At which biaxial strain in the (001) plane does the volume per atom of Na2TaNbO6 (P4/mmm) come to 11.4 Å³, within 0.1 Å³? This is found out here by a series of calculations with PBEsol, carried out in VASP 6.6.1. The choice of settings is limited, since a run can be set up only at -4.5, -3, -1.5 and 0 %.

A value of 12.3 Å³ is found in the first run, which is made at 0 %.

A value that is too high has been obtained. As stretching a crystal usually gives it more volume, the next run is made at −3 %. This run yields 11.7 Å³.

The next setting is found with a straight line through the last two runs, which meets the target at about −4.5 %. At −4.5 %, the nearest setting available, a value of 11.4 Å³ is obtained.

The difference from the target, 11.4 Å³, is now within the tolerance, so the search can be ended.